This section searches 15 films that contain oxygen for an electron affinity of 3.679 eV, with a tolerance of 0.200 eV. Each candidate is calculated in turn with PBE using Quantum ESPRESSO.

The following table reports the band gap of each candidate from earlier calculations.

| candidate | crystal structure | film | band gap (eV) |
|---|---|---|---|
| HfSiO4(001) | I4_1/a | 10.5 Å | 4.672 |
| HfGeN2O(010) | Cc | 6.2 Å | 1.784 |
| YTaO4(010) | C2/c | 11.1 Å | 3.724 |
| ZrHfO4(010) | P2_1/m | 7.2 Å | 3.653 |
| SnO2(100) | rutile | 7.3 Å | 1.542 |
| MgZnCdO3(11-20) | P3m1 | 7.9 Å | 0.925 |
| LiTaO3(0001) | R-3 | 4.8 Å | 4.522 |
| LaTaO4(010) | Cmc2_1 | 15.0 Å | 3.360 |
| TiGe2O6(001) | C2 | 17.6 Å | 3.942 |
| HfO2(010) | Pca2_1 | 5.1 Å | 3.534 |
| Zn4S3O(10-10) | – | 13 Å, O at the surface | 1.610 |
| Nb2O5(100) | C2/m | 12.9 Å | 1.618 |
| LuYV2O8(100) | I-4m2 | 3.6 Å | 3.257 |
| LiO2(001) | Pnnm | 5.3 Å | 0.382 |
| TeO3(100) | Pnma | 10.6 Å | 0.496 |

Within films that contain oxygen, earlier results link a larger band gap to a smaller value of electron affinity in most cases. The candidates are chosen accordingly.

The first candidate is LiTaO3(0001), with an electron affinity of 2.094 eV. Too low a value calls for a smaller band gap, so LuYV2O8(100) (3.257 eV) follows. It gives 3.777 eV. This crystal fulfils the condition, which concludes the search.